Films that contain cadmium: crystal with a given electron affinity

Target: an electron affinity of 4.3 eV within 0.1 eV. Candidates: 9 films that contain cadmium. Calculations: HSEsol, VASP, one at a time. Structural relaxation was done separately, with PBEsol. Band gap of the candidates, from earlier calculations:

| candidate | crystal structure | film | band gap (eV) |
|---|---|---|---|
| Sr3Cd2S5(001) | – | 15 Å, Cd at the surface | 1.193 |
| Cd3TeSe2(11-20) | P3m1 | 4.4 Å | 2.728 |
| CdPbTeSe(11-20) | P3m1 | 4.6 Å | 2.505 |
| Cd2HgSeS2(11-20) | P3m1 | 8.4 Å | 2.057 |
| Cd3Ge5Pb2N10(11-20) | – | 8 Å, Pb at the surface | 1.435 |
| ZnCdTeSe(11-20) | P3m1 | 8.5 Å | 2.383 |
| SrCdF4(11-20) | R-3m | 7.9 Å | 6.042 |
| HgCdTe2(100) | Pmn2_1 | 9.2 Å | 1.857 |
| SrCd2As2(0001) | P-3m1 | 14.7 Å | 0.973 |

Earlier results for films that contain cadmium show that those with a larger band gap mostly have a smaller electron affinity. This guides the choice among the candidates.

First candidate: Cd3TeSe2(11-20), with an electron affinity of 3.4 eV.

Too low. Next candidate, smaller in band gap: Sr3Cd2S5(001) (1.193 eV), with 5.3 eV.

Linear estimate from the last two results: band gap about 2.001 eV. Closest remaining candidate: Cd2HgSeS2(11-20), at 2.057 eV. Result: 4.3 eV.

This meets the target of 4.3 eV, so the search ends with this crystal.